## A crystal with a chosen band gap, picked from crystals of four elements

Target: a band gap of 1.0 eV, within 0.1 eV. Candidates: 12 crystals of four elements. Each is calculated in turn with r2SCAN in VASP 6.6.1. Earlier calculations give the mean nearest-neighbour distance of each candidate:

```json
[
  {"candidate": "Si6Ge3Sn3N16 (P1)", "mean nearest-neighbour distance (Å)": 1.7676},
  {"candidate": "Al3Ga3Sb5As (P3m1)", "mean nearest-neighbour distance (Å)": 2.6086},
  {"candidate": "CuAgSb2S4 (Pmn2_1)", "mean nearest-neighbour distance (Å)": 2.3781},
  {"candidate": "GaB2PN2 (I-4m2)", "mean nearest-neighbour distance (Å)": 1.7824},
  {"candidate": "Cs2CuPbBr6 (Fm-3m)", "mean nearest-neighbour distance (Å)": 2.8943},
  {"candidate": "CdPb3Te2Se2 (R-3m)", "mean nearest-neighbour distance (Å)": 3.0730},
  {"candidate": "AlGa2SbAs2 (P3m1)", "mean nearest-neighbour distance (Å)": 2.4857},
  {"candidate": "La2GaInO6 (R-3)", "mean nearest-neighbour distance (Å)": 2.0822},
  {"candidate": "Ge2Sn2TeSe3 (Cm)", "mean nearest-neighbour distance (Å)": 2.7440},
  {"candidate": "KNaSb2O6 (R3)", "mean nearest-neighbour distance (Å)": 2.0845},
  {"candidate": "KScSn2O6 (Amm2)", "mean nearest-neighbour distance (Å)": 2.0939},
  {"candidate": "MgAu2GeSe4 (I-42m)", "mean nearest-neighbour distance (Å)": 2.4786}
]
```

For crystals of four elements, earlier results indicate that the band gap is mostly smaller where the mean nearest-neighbour distance is larger. The search uses this to decide which candidate to try. Run 1 is MgAu2GeSe4. Its band gap comes out as 0.0 eV. The result is below the target. KScSn2O6 has a smaller mean nearest-neighbour distance (2.0939 Å) and is tried next. It gives 2.1 eV. A straight line through the last two points meets the target near a mean nearest-neighbour distance of 2.2954 Å. Among those left, CuAgSb2S4 is nearest with 2.3781 Å. Its result is 1.0 eV. That matches 1.0 eV. Search done after three runs.